The task is to find, among 10 crystals that contain bismuth, a crystal with a band gap of 1.4 eV, to within 0.1 eV. Each candidate is calculated separately with MS2 in VASP 6.6.1. All structures had been relaxed beforehand with r2SCAN.

Below, the candidates are listed with their known mean atomic mass.

\begin{tabular}{lr}
\hline
candidate & mean atomic mass (u) \\
\hline
BiPO4 (Cmcm) & 51 \\
Ge2Bi2Te4S (Cm) & 123 \\
Sr2Pd4BiAs2P (P4mm) & 99 \\
Cs2AgBiBr6 (Fm-3m) & 106 \\
Nb12Bi3Sb (Fm-3) & 116 \\
LiAgBi2I8 (C2/m) & 129 \\
KZr2BiO6 (P4/mmm) & 53 \\
Nb2Cd3Bi4 (P-43m) & 151 \\
InPd2Bi (Pmn2\_1) & 134 \\
Ga2BiSe4 (P4/nnc) & 95 \\
\hline
\end{tabular}

The search is guided by earlier results for crystals that contain bismuth: where the mean atomic mass is higher, the band gap is mostly smaller. For Ga2BiSe4, the first candidate, the calculation gives 2.3 eV. Since the value is above the target, the next choice is Nb12Bi3Sb, whose mean atomic mass is higher at 116 u. The result is 0.0 eV. The last two results, joined by a straight line, point to a mean atomic mass near 103 u. Running Cs2AgBiBr6, whose mean atomic mass of 106 u is the nearest among those left, gives 1.4 eV. The calculation for Cs2AgBiBr6 gives 1.4 eV, which meets the target. In total the search needed three runs.